### Finding the pressure that gives CuPd2Sn (P4/mmm) a chosen maximum zone-centre phonon frequency without LO shift

In this example, the question is at which pressure the maximum zone-centre phonon frequency without LO shift of CuPd2Sn (P4/mmm) reaches 186.4 cm⁻¹, within 1.0 cm⁻¹. To answer it, we run calculations with SevenNet-l3i5 in SevenNet 0.13.0. Before you choose, check which settings are available. The calculations exist only for 0, 2, 4 and 6 GPa.

As a first run, we take 0 GPa. This gives 178.5 cm⁻¹. Because we started at an extreme setting and the result was too low, there is only one direction left to go. Next comes 2 GPa, which gives 186.0 cm⁻¹. The run at 2 GPa gives 186.0 cm⁻¹, close enough to 186.4 cm⁻¹. We can stop here after two runs.